At which share of Ca replaced by Sr does the mean nearest-neighbour distance of Ca3BiN (Pm-3m) reach 2.62 Å, within 0.01 Å? I answer this with PBEsol calculations in ABINIT. Runs are possible at 0, 33.3, 66.7, 83.3 and 100 %, and at no settings outside this list.

The run at 33.3 % comes first and gives 2.67 Å.

This is too high. To learn which way to move, I run a second point at 83.3 %, which gives 2.74 Å.

That moved away from the target. I turn around and try 0 %, which gives 2.62 Å.

The search is complete after three runs, as the result falls within the tolerance.